Selecting from crystals that contain tellurium by their densities

This section searches 16 crystals that contain tellurium for one with a density of 7.158 g/cm³, to within 0.100 g/cm³. Candidates are calculated one at a time with PET-OMat-S+D3(BJ) in UPET 0.3.1. The following table gives the mean atomic mass of each candidate, which is known beforehand.

| candidate | structure | mean atomic mass (u) |
|---|---|---|
| Bi4AsTe3SeBr | Cm | 145.25 |
| ScSbTe2S | R3m | 90.80 |
| BiSbTe2Se | C2/m | 132.98 |
| MgTe2 | Pa-3 | 93.17 |
| Ga2Te2Se | Cc | 94.72 |
| Al4Te2SeS | P3m1 | 59.27 |
| InCuTe2 | P-4m2 | 108.39 |
| Cd2TeSe | R3m | 107.85 |
| In8Te3Se3S2 | P3m1 | 100.15 |
| Al5Sb3Te3 | Pmm2 | 80.27 |
| In2Sb2Te5S | P1 | 114.32 |
| BiSbTe3 | Cm | 142.71 |
| Mg2ZnHgTe4 | I-4 | 103.12 |
| In6TeSe4S | Cm | 97.04 |
| InBi2SbTe6 | Cm | 142.01 |
| Bi2Te2Se | R-3m | 150.43 |

Earlier results for crystals that contain tellurium indicate that a higher mean atomic mass mostly goes together with a higher density. The choice of candidates was based on this.

For ScSbTe2S, the first candidate, the density is 5.532 g/cm³. As this is below the target, the next candidate is BiSbTe2Se, whose mean atomic mass of 132.98 u is higher. Its calculation yields 7.181 g/cm³. This crystal is therefore the one that was sought, found after two runs.